The volume per atom of AlInP2 (R3m) should come to 23.66 Å³, within 0.03 Å³. The strain along [11-20] under uniaxial stress that achieves this is sought with SevenNet-l3i5 in SevenNet. At -2.4, -1.2, 0, +1.2 and +2.4 % a run is possible, and at no other setting.

The first run, at 0 %, gives 23.52 Å³. The value so far is too low. Since stretching a crystal usually gives it more volume, the next setting is +1.2 %. It gives 23.66 Å³. Here the search ends, since the result is within the tolerance.